**Screening crystals of space group P6/mmm for a target mean nearest-neighbour distance**

Using UPET with PET-OMAD-S, we calculate the mean nearest-neighbour distance of 10 crystals of space group P6/mmm, one at a time, until one reaches 2.477 Å within 0.030 Å. The table below gives the known mean atomic mass of every candidate.

```
candidate  mean atomic mass (u)
LaAg3Si2                     86
CaSi2                        32
ZnBe5                        18
MoTeO6                       40
BaSi2                        64
SrAu5                       179
LiC6                         11
LaZn3Si2                     65
SrSi2                        48
Hf3TaB8                      67
```

For crystals of space group P6/mmm, earlier results suggest that the mean nearest-neighbour distance is mostly larger where the mean atomic mass is higher, and the search follows this trend.

MoTeO6 comes first, and its mean nearest-neighbour distance is 1.923 Å. The result is below the target. Next is LaAg3Si2, with a higher mean atomic mass of 86 u, giving 2.725 Å. Drawing a straight line through the latest two results gives a mean atomic mass of about 72 u. We calculate Hf3TaB8 (67 u) and obtain 2.017 Å. The search ends without a hit. Going by the results so far and the rule we followed, the mean atomic mass of the wanted crystal should lie between 67 u and 86 u. None of the untried candidates meets this. For reference, the nearest result was 2.725 Å, for LaAg3Si2.